**Searching crystals that contain cadmium for a given formation energy**

Among 16 crystals that contain cadmium, the search looks for one with a formation energy of -1.4533 eV/atom (within 0.0700 eV/atom). Each candidate is calculated separately with PBEsol in VASP 6.6.1.

The search uses the mean atomic mass of each candidate, already known and given in this table.

| candidate | mean atomic mass (u) |
|---|---|
| Zn2CdAs2 (P-42m) | 78.6 |
| Mg2ZnCd5O8 (Pm) | 50.3 |
| KCd2BO3F2 (R32) | 40.1 |
| Ga2CdO4 (spinel) | 45.1 |
| ZnCd3Se4 (Pc) | 89.8 |
| Cd4Hg2TeSe5 (P3m1) | 114.4 |
| MgZnCd4Te6 (Cm) | 108.7 |
| Zn2Cd2Te2SeS (Pm) | 90.2 |
| CdSnPbTe4 (R3m) | 135.5 |
| Be3CdSe3S (R3m) | 51.1 |
| Ga2CdSe4 (Aem2) | 81.1 |
| Cd5Te3Se2 (R3m) | 110.3 |
| LiGa2Cd (P2/m) | 64.7 |
| Y4Cd3Hg (Im-3m) | 111.7 |
| HfCdO3 (R32) | 67.8 |
| ZnGa4CdO8 (F-43m) | 41.8 |

The choice of candidates is guided by earlier results for crystals that contain cadmium. In these, a higher mean atomic mass has mostly come with a higher formation energy. The first candidate is ZnGa4CdO8, and its formation energy comes out as -1.7999 eV/atom. The last result is too low, so a crystal with a higher mean atomic mass is next: Be3CdSe3S, whose mean atomic mass is 51.1 u. It gives -0.7074 eV/atom. Drawing a straight line through the last two points gives a mean atomic mass of roughly 44.8 u for the target, and the nearest remaining candidate, Ga2CdO4 (45.1 u), yields -1.7404 eV/atom. By a linear estimate from the last two results, the target corresponds to a mean atomic mass near 46.8 u. The closest remaining candidate is Mg2ZnCd5O8 (50.3 u), which yields -1.4721 eV/atom. This is the crystal that was looked for, found after four runs.